## Density of ZrHf2N2 (R-3m) as a function of biaxial strain in the (10-10) plane

At which biaxial strain in the (10-10) plane does the density of ZrHf2N2 (R-3m) come to 10.966 g/cm³, within a tolerance of 0.040 g/cm³? This is established through calculations with PBE using VASP 6.6.1. For this purpose, computations are limited to the values -2.4, -1.2, 0, +1.2 and +2.4 %.

At 0 %, the first run produces a value of 11.152 g/cm³. It is known that stretching a crystal usually lowers its density. As the value at this stage is too high, the search proceeds to +2.4 %, which gives 10.780 g/cm³. According to a linear estimate from the last two runs, the target lies at about +1.2 %. The calculation is carried out at +1.2 %, the nearest available setting, and produces 10.964 g/cm³. This agrees with the target within the tolerance, so no further calculation is required.

The runs described above are listed in the following table in the order in which they were carried out.

<table>
<tr><th>strain (%)</th><th>density (g/cm³)</th></tr>
<tr><td>0</td><td>11.152</td></tr>
<tr><td>2.4</td><td>10.780</td></tr>
<tr><td>1.2</td><td>10.964</td></tr>
</table>